Finding the right biaxial strain in the (001) plane for a target maximum zone-centre phonon frequency without LO shift of Li2Mg (cubic Laves)

For Li2Mg (cubic Laves), which biaxial strain in the (001) plane brings the maximum zone-centre phonon frequency without LO shift to 448.8 cm⁻¹, give or take 1.0 cm⁻¹? We find out by running SevenNet-0 in SevenNet 0.13.0. Calculations can be done at -1, 0, +1 and +2 % and at no other settings.

A first run at 0 % comes out at 464.0 cm⁻¹. This lies above the target. To see which way the value moves, we run at −1 % as well and get 472.1 cm⁻¹. The last two runs, joined by a straight line, point to roughly +1.9 %. We take +2 %, the nearest option, which gives 448.4 cm⁻¹. That is within the tolerance, so the search ends here after three runs.